### Selecting among crystals of space group Cm by their Young's modulus

The aim is to find, among 10 crystals of space group Cm, a crystal whose Young's modulus is 60.80 GPa to within 10.00 GPa. Candidates were calculated one after another using PET-OMat-S in UPET. The mean nearest-neighbour distance of each candidate is known from earlier calculations and is listed in the table below.

| candidate | mean nearest-neighbour distance (Å) |
|---|---|
| ZrHfMo2N4 | 2.1832 |
| Cu6SeS5 | 2.2326 |
| Al3Ga2InP6 | 2.3930 |
| BiSb3Te4Se2 | 2.9759 |
| Al3GaB2AsP5 | 2.1625 |
| ZnCd9Hg2S12 | 2.5266 |
| Ta5NbN6 | 2.0900 |
| TaNb3Bi2As2 | 2.6871 |
| Hf2Pt2SeS7 | 2.4454 |
| Ta2Nb2WMoC3N3 | 2.1871 |

Within crystals of space group Cm, the mean nearest-neighbour distance and the Young's modulus have mostly moved in opposite directions in earlier results, those with a larger mean nearest-neighbour distance having a lower Young's modulus. The next candidate is chosen accordingly.

1. For Al3Ga2InP6, the first candidate, the calculated Young's modulus is 109.96 GPa.
2. The value lies above the target. Hf2Pt2SeS7, whose mean nearest-neighbour distance is larger at 2.4454 Å, is therefore calculated next and gives 57.38 GPa.

This crystal meets the target within the tolerance and is the one sought.